Solution: the biaxial strain in the (100) plane needed for a given density of Sr2RuO4 (I4/mmm)

The task is to find the biaxial strain in the (100) plane at which Sr2RuO4 (I4/mmm) has a density of 5.73 g/cm³, to within 0.01 g/cm³. The density is calculated with PBE in the unnamed plane-wave code. Runs are possible at 0, +1, +2 and +3 % and at no other setting.

Starting at 0 %, we obtain 5.83 g/cm³.
The value so far is too high. Since stretching a crystal usually lowers its density, the next setting to try is +2 %, which gives 5.69 g/cm³.
The linear estimate from the last two runs is about +1.4 %. The closest setting we can use is +1 %, and there the result is 5.76 g/cm³.
The search ends without a match. The results for +1 % and +2 %, which sit next to each other among the available settings, lie on either side of 5.73 g/cm³, and neither is within the tolerance. The best of them is +1 % with 5.76 g/cm³. A straight line between them meets the target near +1.4 %.

Every calculation mentioned above appears in the table below, listed in the order it was run.

| strain (%) | density (g/cm³) |
|---|---|
| 0 | 5.83 |
| 2 | 5.69 |
| 1 | 5.76 |